**Screening films that contain nickel for a prescribed density of states near the Fermi level**

To identify which of 9 films that contain nickel has a density of states near the Fermi level of 0.358 states/eV per atom within 0.030 states/eV per atom, we compute the density of states near the Fermi level of individual candidates sequentially with PBE in GPAW 26.7.0. Earlier calculations provide the mean nearest-neighbour distance for every candidate, as summarised in the following table.

| candidate | crystal structure | film | mean nearest-neighbour distance (Å) |
|---|---|---|---|
| MnNi2Ge2(001) | Cmcm | 9.9 Å | 2.387 |
| NiPtSi2(100) | Pmn2_1 | 7.0 Å | 2.324 |
| Zr2Hf3Ni5(001) | – | 10 Å, Zr at the surface | 2.596 |
| Al3NiPt(11-20) | P3m1 | 6.2 Å | 2.472 |
| CoNiW2(110) | Pmmm | 8.7 Å | 2.558 |
| Ni4Mo(110) | I4/m | 12.2 Å | 2.494 |
| ZnAl2Ni(100) | P2_1/m | 12.4 Å | 2.489 |
| NiB(001) | Cmcm | 4.5 Å | 1.932 |
| NiPdGe2(100) | Pmn2_1 | 8.8 Å | 2.404 |

Among films that contain nickel, previous calculations indicate that a larger mean nearest-neighbour distance generally accompanies a higher density of states near the Fermi level, and the selection is made accordingly. The first candidate is NiPtSi2(100), with a calculated density of states near the Fermi level of 0.436 states/eV per atom. This result is too high, so a crystal with a smaller mean nearest-neighbour distance is chosen next: NiB(001), with a mean nearest-neighbour distance of 1.932 Å. It gives 0.347 states/eV per atom. Its result meets the target of 0.358 states/eV per atom, so this is the crystal that was looked for.